A worked search: the formation energy of crystals that contain chromium

In this example we had 13 crystals that contain chromium and wanted to find one with a formation energy of -1.38 eV/atom, within 0.06 eV/atom. We calculated the formation energy with PBEsol in the unnamed plane-wave code, one candidate at a time. For each candidate, the mean nearest-neighbour distance was available from earlier calculations, and we gathered these values into the table below.

| candidate | structure | mean nearest-neighbour distance (Å) |
|---|---|---|
| NaCrS2 | R-3m | 2.505 |
| CrPtO2 | C2/m | 1.966 |
| Mn8Cr | I4/mmm | 2.380 |
| CrCuTe2 | P4/mmm | 2.748 |
| CrReSe6 | P4/m | 2.369 |
| Hf3CrMo2N6 | P3m1 | 2.180 |
| CrMo3N4 | P-3m1 | 2.108 |
| TaCrN2 | I4mm | 2.060 |
| ThCr2Ge2 | I4/mmm | 2.608 |
| TiCrO4 | Pmn2_1 | 1.880 |
| Ta5Cr2WN8 | C2/m | 2.142 |
| CrWSi4 | C2/m | 2.524 |
| NaCr2S4 | P2/m | 2.421 |

We used a trend seen in earlier results for crystals that contain chromium: those with a larger mean nearest-neighbour distance mostly had a higher formation energy. This guided which candidate we picked. The first candidate was CrWSi4, and its formation energy came out as -0.44 eV/atom. Since the value was too high, the next candidate needed a smaller mean nearest-neighbour distance. We took Hf3CrMo2N6 (2.180 Å), which gave -0.97 eV/atom. A straight line through the last two results put the target at a mean nearest-neighbour distance of about 1.914 Å. Of the candidates left, TiCrO4 came nearest (1.880 Å), and it gave -2.48 eV/atom. A straight line through the last two results gave about 2.099 Å for the mean nearest-neighbour distance we needed. The closest candidate still available was CrMo3N4, at 2.108 Å, and it gave -0.61 eV/atom. The last two results defined a straight line, which met the target at a mean nearest-neighbour distance of about 2.014 Å. We chose TaCrN2 (2.060 Å) as the closest match and obtained -0.60 eV/atom. Against the rule of thumb, TaCrN2 took us further from the target. This showed that the mean nearest-neighbour distance alone did not decide the result, and the search went on. We were above the target. Following the rule of thumb, we tried CrPtO2, whose mean nearest-neighbour distance of 1.966 Å is smaller. The result was -1.37 eV/atom. This crystal met the target of -1.38 eV/atom within the tolerance, so we stopped.